The task for Al5Ni2IrRu2 (P4mm) is to find the biaxial strain in the (001) plane that brings its density to 8.099 g/cm³, within 0.010 g/cm³, using MACE-MPA-0 calculations in MACE 0.3.16. Available settings for the runs: 0, +0.75, +1.5 and +2.25 %, and no others.

The search starts at 0 %, which gives 8.251 g/cm³. Current result is too high, and stretching a crystal usually lowers its density. That points to +0.75 %, which comes out at 8.174 g/cm³. A straight line through the last two runs reaches the target near +1.48 %. The nearest available setting is +1.5 %, which gives 8.094 g/cm³. That is within tolerance, so the search stops here.